The target is a mean nearest-neighbour distance of 2.450 Å for CdCu2GeSe4 (I-42m), with a tolerance of 0.001 Å. The setting varied is the biaxial strain in the (001) plane. Each run uses PBEsol in CP2K 2026.2. The set of possible settings was limited to -2, -1, 0, +1 and +2 %.

At 0 %, the calculation yields 2.437 Å. The value obtained so far is too low. Since stretching a crystal usually moves its atoms apart, the search moves to +1 %. This run gives 2.444 Å. A straight line through the last two runs reaches the target at about +1.9 %. The nearest available setting is +2 %. It gives 2.450 Å. The result is within the tolerance. No further runs are needed.